We searched for the biaxial strain in the (0001) plane that brought the maximum atomic spin moment of GaFe3Bi (R-3m) to 2.237 μB, within 0.006 μB, using PBEsol calculations performed with FLEUR. These calculations were performed on structures previously relaxed with PBE. The grid of settings comprised -1.6, -0.8, 0, +0.8 and +1.6 % only.

Starting at 0 %, we obtained 2.201 μB.

Since the value was below the target and one run gave no indication of direction, a second calculation was performed at +0.8 %, yielding 2.235 μB. The result met the target of 2.237 μB within the tolerance, so no further runs were made.